## Screening crystals of two elements for a target maximum zone-centre phonon frequency without LO shift

Which of 12 crystals of two elements has a maximum zone-centre phonon frequency without LO shift of 890.67 cm⁻¹, within 30.00 cm⁻¹? The maximum zone-centre phonon frequency without LO shift is calculated with LDA in CP2K, one candidate at a time.

Values of mean nearest-neighbour distance for all candidates are available from previous calculations:

```
candidate             mean nearest-neighbour distance (Å)
InSb (P4/mmm)                                       3.267
In2Cu (antifluorite)                                2.687
In4Ag (P-6m2)                                       3.061
Al4C3 (R-3m)                                        1.941
ZrCr2 (cubic Laves)                                 2.607
Cr3Ge2 (P-6m2)                                      2.293
YPb3 (Cu3Au type)                                   3.344
ZnS (rock salt)                                     2.489
InTe (R3m)                                          2.787
LaGa2 (P6/mmm)                                      2.722
BN (Fmm2)                                           1.437
VAl3 (I4/mmm)                                       2.609
```

Among crystals of two elements, those with a larger mean nearest-neighbour distance have mostly had a lower maximum zone-centre phonon frequency without LO shift in earlier results, and the search uses this as a guide.

First, VAl3 is calculated. Its maximum zone-centre phonon frequency without LO shift is 395.99 cm⁻¹. Too low. Moving to a smaller mean nearest-neighbour distance, the next candidate is Cr3Ge2 (2.293 Å), with a result of 398.28 cm⁻¹. With the result too low, the search turns to a smaller mean nearest-neighbour distance. BN, with 1.437 Å, gives 1394.83 cm⁻¹. From a straight line through the last two results, the target corresponds to a mean nearest-neighbour distance of about 1.870 Å. The nearest candidate left is Al4C3, with 1.941 Å. It gives 880.22 cm⁻¹. The search ends here, since this crystal meets the target within the tolerance.